### Locating a specified ionisation energy among films with (11-20) faces that contain phosphorus

The search covers 10 films with (11-20) faces that contain phosphorus and stops at one whose ionisation energy is 5.7 eV, within 0.1 eV. Calculations use r2SCAN in VASP, one candidate per run.

Earlier calculations give the mean nearest-neighbour distance of each candidate, listed below.

```
candidate           crystal structure    film  mean nearest-neighbour distance (Å)
Al2PN(11-20)                      R3m   8.7 Å                                1.976
Ga2In3As3P2(11-20)                R3m   6.2 Å                                2.476
Al3In2P5(11-20)                   R3m   6.0 Å                                2.390
InBP2(11-20)                      R3m   7.3 Å                                2.087
Al4SbAsP2(11-20)                  R3m   4.1 Å                                2.345
Al2InP3(11-20)                   P3m1   4.0 Å                                2.321
Ba2PCl(11-20)                    R-3m   4.6 Å                                2.982
AlGa2In2P5(11-20)                 R3m   7.9 Å                                2.388
Ba2TlPCl2(11-20)                P-6m2   6.6 Å                                2.992
Ca2PI(11-20)                     R-3m  12.9 Å                                2.909
```

Among films with (11-20) faces that contain phosphorus, a larger mean nearest-neighbour distance mostly goes with a lower ionisation energy, according to earlier results. This guides the choice of candidates.

For Al2InP3(11-20), the first candidate, the result is 6.1 eV. The result is too high, so the next candidate has a larger mean nearest-neighbour distance: Al3In2P5(11-20), with 2.390 Å. It gives 5.7 eV. With this value inside the tolerance, the crystal is the one sought, and the workflow finishes after two runs.